At which strain along [1-100] under uniaxial stress does the minimum direct gap of MoSe2 (P6_3/mmc) come to 1.35 eV, within 0.01 eV? I used rev-vdW-DF2 calculations in VASP 6.6.1 to find out. My runs can be set up at 0, +0.8, +1.6 and +2.4 % and nowhere else.

A first calculation at 0 % gives 1.42 eV.

My first run used a setting at one end of the range, and its value came out too high. That leaves only the settings on one side, so I ran +1.6 % next. It gives 1.35 eV.

With this result the search is finished, after two runs in total.